A search over biaxial strain in the (0001) plane for a chosen volume per atom of Pb3Se2S (P-3m1)

To find the biaxial strain in the (0001) plane at which Pb3Se2S (P-3m1) had a volume per atom of 28.25 Å³, within 0.03 Å³, a series of PET-MAD-S 1.6 calculations was run in UPET. Runs could be performed only at -1.5, -0.75, 0, +0.75 and +1.5 %.

The search began at 0 %, which gave 28.61 Å³. Because stretching a crystal usually gives it more volume, and the value obtained so far was too high, the appropriate next setting was -0.75 %. It gave 28.43 Å³. A linear estimate from the last two runs put the target at about -1.50 %, so the next run was made at the nearest available setting, -1.5 %. It gave 28.25 Å³. That value was close enough to 28.25 Å³, and no further runs were made. In total the search took three runs.